Using r2SCAN in the unnamed plane-wave code, we look for the biaxial strain in the (001) plane at which the minimum optical phonon frequency of AlN (zinc blende) equals 639.55 cm⁻¹ to within 2.00 cm⁻¹. Keep in mind that calculations can be run only at -1.6, -0.8, +0.8 and +1.6 %, so the answer has to be one of these settings.

The first run, at -1.6 %, gives 672.44 cm⁻¹. Because the first run already sat at the end of the range and came out too high, every remaining setting lies on one side of it. We therefore continued with +0.8 % and obtained 651.29 cm⁻¹.

Following a straight line through the last two runs leads to roughly +2.13 %. The closest available setting, +1.6 %, yields 639.17 cm⁻¹. That is close enough to the target of 639.55 cm⁻¹, and the search stops after three runs.